Out of 15 crystals that contain gold, I want one whose density comes to 4.5 g/cm³ within 0.4 g/cm³. The calculations use vdW-DF-C09 in SIESTA 5.4.2, and I do them for one candidate at a time. The table below gives the known mean atomic mass of each candidate.

```
candidate            mean atomic mass (u)
AuPdBi8 (C222)                     197.52
K4AgAuSbAs (Cm)                     82.24
AuI (P4_2/ncm)                     161.94
InCuAu2 (P4/mmm)                   143.08
CoCuAuSn (P3m1)                    109.54
In3AuSb2Te2 (P-4m2)                130.02
Ag2AuCl3 (Cmcm)                     86.51
LaGaAu (P6_3/mmc)                  135.20
ScAu4 (I4/m)                       166.57
VAu3 (Cu3Au type)                  160.46
Ag2AuBr3 (Cmcm)                    108.74
InAg7AuBi (Pm)                     127.59
InAg7AuPb (Pm)                     127.41
Au2S3 (Fdd2)                        98.02
ZnNiAu2 (P4/mmm)                   129.50
```

I picked the candidate using earlier results for crystals that contain gold, where the density is mostly higher when the mean atomic mass is higher.

1. Starting with InCuAu2, I obtain a density of 14.0 g/cm³.
2. That is too high, so the next candidate should have a lower mean atomic mass. I chose K4AgAuSbAs, whose mean atomic mass is 82.24 u. It gives 4.6 g/cm³.

This crystal meets the criterion, so I stopped after two runs.